Among 11 crystals that contain lead, which one reaches a transverse speed of sound of 2.12 km/s, within 0.04 km/s? Candidates are calculated one by one with PBE in CP2K.

Already known for every crystal is the mean atomic mass, given in the table below.

```
candidate          structure  mean atomic mass (u)
Pb6Te2Se3S                Cm                 147.3
SnPb3S4               P4/mmm                 108.6
Cd2PbSe3               P-3m1                 111.5
LaPb3             Cu3Au type                 190.1
Ge9Pb                   Imm2                  86.1
RbPbI3      cubic perovskite                 134.7
Pb6SeS5                 C2/m                 123.5
WMoPb2O8                 I-4                  68.5
SnPbTe2               P4/mmm                 145.3
SiGe2Pb                P-4m2                  95.1
Pb3Se2S                P-3m1                 135.3
```

To pick the next candidate, it helps that earlier results for crystals that contain lead show the transverse speed of sound mostly falling as the mean atomic mass rises: a higher mean atomic mass tends to mean a lower transverse speed of sound.

I began with Pb6Te2Se3S and got a transverse speed of sound of 1.35 km/s.

The value falls short, so the choice falls on Ge9Pb, which has a lower mean atomic mass of 86.1 u. It gives 2.55 km/s.

The last two results, joined by a straight line, reach the target at a mean atomic mass of about 108.0 u. So next is SnPb3S4, with 108.6 u, giving 2.12 km/s.

So SnPb3S4 does it, giving 2.12 km/s, after three runs.